An electron affinity of 4.229 eV, within 0.070 eV, is to be found among 12 films with (110) faces. Calculations with PBE in GPAW 26.7.0 are carried out for one candidate at a time. Prior to these calculations, the structures had been relaxed with PBEsol.

Values of the band gap are available from earlier calculations for all candidates and are summarised in the following table.

| candidate | crystal structure | film | band gap (eV) |
|---|---|---|---|
| MgCdS2(110) | P4/mmm | 13.3 Å | 0.22 |
| InAs(110) | zinc blende | 12.9 Å | 0.60 |
| Sn(110) | diamond | 11.6 Å, H-capped | 0.35 |
| SiTe2(110) | I-42d | 11.1 Å | 0.97 |
| CdSnAs2(110) | I-42d | 6.5 Å | 0.28 |
| SiSn(110) | zinc blende | 12.7 Å, H-capped | 0.96 |
| SnC(110) | zinc blende | 8.9 Å, H-capped | 1.85 |
| Pb2SeS(110) | P4/mmm | 6.0 Å | 1.46 |
| LiZnN(110) | half-Heusler | 10.3 Å | 0.63 |
| HgTe(110) | zinc blende | 13.8 Å | 0.36 |
| InN(110) | zinc blende | 10.6 Å | 0.44 |
| Ga2InAs3(110) | Cmc2_1 | 8.0 Å | 1.35 |

For films with (110) faces, a larger band gap has mostly been found to go with a smaller electron affinity in earlier results, and the choice of the next candidate is guided accordingly.

1. The first candidate is MgCdS2(110), for which an electron affinity of 4.541 eV is obtained.
2. Since the value exceeds the target, a candidate with a larger band gap is chosen, namely InN(110) (0.44 eV). The calculation yields 4.754 eV.
3. The calculation for InN(110) leads away from the target, contrary to the rule of thumb. Other factors besides the band gap must be involved, and the search is resumed. To lower the result, a crystal with a larger band gap is required, and SiTe2(110), with 0.97 eV, is selected. It gives 4.138 eV.
4. A linear estimate from the last two results puts the target at a band gap of about 0.89 eV. The closest remaining candidate is SiSn(110) (0.96 eV), for which 3.524 eV is obtained.
5. For SiSn(110), the result departs from the target instead of approaching it. The band gap therefore cannot be the sole guide, and the search goes on. Since the value falls short of the target, a candidate with a smaller band gap is chosen, namely InAs(110) (0.60 eV). The calculation yields 4.239 eV.

With this, the crystal that was sought has been found.